Using SevenNet and SevenNet-l3i5, the bulk modulus is calculated for candidates from a set of 13 crystals that contain yttrium, one at a time, until a value within 5.00 GPa of 60.68 GPa is found.

Values of volume per atom for all candidates are available from earlier calculations and are given in the table.

```
candidate	volume per atom (Å³)
YSc2GaN4 (R-3m)	11.99
Y4AlInN6 (Pmmm)	13.60
YTi3N (Pm-3m)	16.44
YScIn2N4 (P2/m)	13.11
LuYTa2O8 (P2)	12.65
YSc2InN4 (I-4m2)	12.81
YAgF4 (R-3m)	15.51
YSc2N3 (P2/m)	12.70
YScAlN3 (P3m1)	11.57
Y6AlN7 (C2/m)	14.10
YScInN3 (I4mm)	13.24
La3YO (Pm-3m)	28.17
CaYAsS (P4/mmm)	24.07
```

For crystals that contain yttrium, earlier results indicate that volume per atom and bulk modulus mostly move in opposite directions: a larger volume per atom goes with a lower bulk modulus. This relation is used to select candidates. For YScInN3, the first crystal calculated, the bulk modulus comes out as 154.87 GPa. The value is too high. La3YO, with its larger volume per atom of 28.17 Å³, is calculated next and yields 53.73 GPa. Since the value falls short of the target, the search moves to a smaller volume per atom. YTi3N, at 16.44 Å³, gives 93.84 GPa. Since the value exceeds the target, the search moves to a larger volume per atom. CaYAsS, at 24.07 Å³, gives 62.46 GPa. The search is complete: the crystal sought has been identified after four runs.